Search among crystals that contain magnesium for a set band gap

The task is to find a band gap of 6.5 eV, within 0.2 eV, among 12 crystals that contain magnesium. Candidates are calculated one at a time using HSE06 in VASP. Before these calculations, all structures were relaxed with a different method, PBEsol.

For every candidate, the mean atomic mass is known beforehand and given below.

```
candidate         mean atomic mass (u)
MgZnFeH6 (F-43m)                 16.84
Na2MgC2O6 (R-3)                  17.30
MgCdHgS3 (P3m1)                  72.25
MgO (rock salt)                  20.15
MgCoAsCl (P3m1)                  48.40
Mg2SiSnN4 (Ama2)                 31.43
MgSnSeS (R3m)                    63.51
MgAg2GeS4 (I-4)                  55.11
MgCdC2O6 (R-3)                   25.67
MgWO4 (I4_1/amd)                 45.36
Mg2Cd2TeSe3 (C2)                 79.74
Mg2TeS (R3m)                     52.07
```

The choice is guided by earlier results for crystals that contain magnesium: where the mean atomic mass is higher, the band gap is mostly smaller.

Starting with MgCdC2O6, we obtain 5.8 eV. The value is short of the target, so we pick MgO, whose mean atomic mass is lower at 20.15 u. The calculation gives 6.4 eV. The result is close enough to 6.5 eV, and this crystal completes the search.